# Searching films that contain arsenic for a target electron affinity

The task is to find a crystal with an electron affinity of 3.29 eV, within 0.02 eV, among 11 films that contain arsenic. Calculations run one by one with PBE in VASP 6.6.1. Structures come from an earlier relaxation with r2SCAN. The band gap of each candidate is known from earlier calculations. The table below lists them.

```
candidate,crystal structure,film,band gap (eV)
Ga3In3Sb2As4(010),Cm,19.2 Å,0.27
InAs(110),zinc blende,8.6 Å,0.85
Al2GaAs3(100),Imm2,12.1 Å,1.03
CdGeAs2(110),I-42d,12.6 Å,0.67
GaAs(10-10),wurtzite,13.7 Å,0.84
AlIn2As3(100),I-4m2,10.5 Å,0.81
Tl3AsSe2S(010),Cm,9.6 Å,1.35
In3SbAsP(100),Imm2,6.5 Å,0.22
AlGa3As2P2(010),Cm,9.8 Å,0.91
AlGaAsP(010),Cm,5.9 Å,0.45
AlGa4As5(100),Imm2,8.1 Å,1.08
```

Earlier results for films that contain arsenic show a trend. Those with a larger band gap mostly have a smaller electron affinity. This guides the choice of the next candidate.

First: InAs(110). Result: 4.04 eV. That is too high. Next comes a crystal with a larger band gap: AlGa4As5(100), at 1.08 eV. It gives 3.94 eV. The result is above the target. Tl3AsSe2S(010) has a larger band gap (1.35 eV) and is tried next. It gives 3.29 eV. The target was 3.29 eV. This crystal meets it. No further candidates are needed.